The task is to determine the biaxial strain in the (0001) plane that brings the band gap of SiO2 (P3_221) to 6.74 eV within 0.01 eV. All runs use r2SCAN+D4 in VASP 6.6.1. Structures: relaxed in advance with r2SCAN, not with the method used for these values. Calculations can be carried out for -2, -1, 0, +1 and +2 % only, and at no other setting.

The first run, at 0 %, gives 6.60 eV. With the value too low and no direction yet known, the next setting is −1 %. Result: 6.67 eV. From a straight line through the two latest results, the target falls at roughly −2.0 %. The closest available setting is −2 %. It yields 6.73 eV. The target of 6.74 eV is met within tolerance, and the search stops here.

The table below lists every run described above, in order of execution.

| strain (%) | band gap (eV) |
|---|---|
| 0 | 6.60 |
| −1 | 6.67 |
| −2 | 6.73 |